On the band gap of crystals that contain zinc and the search for a target value

The aim is to find, among 8 crystals that contain zinc, a crystal whose band gap equals 2.876 eV to within 0.050 eV. Candidates are evaluated successively by PW91 calculations with GPAW. The crystal structures were relaxed beforehand with PBEsol. The mean atomic mass of each candidate, already known, is listed below.

```
candidate   structure  mean atomic mass (u)
CaZnCd2O4        P3m1                    49
Zn2SeS           P3m1                    60
ZnHgS2           P3m1                    83
ZnP2         P4_12_12                    42
Zn2Cd2SeS3         Cm                    66
MgZnSe2          P3m1                    62
TiZnO3            R3c                    32
ZnCd2Te3         P3m1                   112
```

Within crystals that contain zinc, a higher mean atomic mass has mostly been found together with a smaller band gap in previous results, and this observation informs which candidate is examined next.

Calculation of the band gap of ZnP2, the first candidate, gives 1.409 eV.

The result being too low, the search proceeds to TiZnO3, whose mean atomic mass of 32 u is lower. It returns 2.910 eV.

This identifies the crystal sought, and no further candidates need to be examined.